### Finding the pressure that gives Ba2TiPbO6 (P4/mmm) a chosen density

For Ba2TiPbO6 (P4/mmm), the task is to find the pressure at which the density equals 7.207 g/cm³ to within 0.020 g/cm³. The runs below are PBE calculations done in GPAW 26.7.0. The runs can only be made at the following settings: 0, 2.5, 5 and 10 GPa.

The search begins with a run at 0 GPa, which gives 7.077 g/cm³.

We know that pressure raises the density. With the current value too low, this points to 2.5 GPa as the next setting, which gives 7.213 g/cm³.

That is close enough to 7.207 g/cm³, and no further runs are needed.

Between the runs, an interpolation gives about 2.39 GPa as the point where the value equals 7.207 g/cm³ exactly.